**Screening of crystals of three elements for volume per atom**

For 12 crystals of three elements, the question is which one reaches a volume per atom of 29.4 Å³ within 0.6 Å³. One candidate after another is calculated with LDA, using CP2K 2026.2. Known values of the mean atomic mass for all candidates appear in the table below.

```
candidate,structure,mean atomic mass (u)
Sn4SeS3,Pm-3m,81.2
InBN2,P-4m2,38.4
HgSnS2,P-4m2,95.9
SiGe3C2,P3m1,45.0
TiMoS4,Pm,45.3
ZrTeSe,P-3m1,99.3
ScBSe3,I-4m2,58.5
Cd4SnSe5,R-3m,96.3
CdSnO3,C2/m,55.8
CoPSe3,R-3,65.4
Cd4TeSe3,P3m1,101.8
In2Bi3Sb,P-6m2,163.1
```

Earlier results for crystals of three elements show that those with a higher mean atomic mass mostly have a larger volume per atom, and this guides the choice. First in line is ScBSe3. Its calculated volume per atom is 19.4 Å³. Too low a result leads to Cd4TeSe3, a candidate with a higher mean atomic mass (101.8 u). The calculation gives 29.0 Å³. In total two runs were needed to find the crystal that was looked for.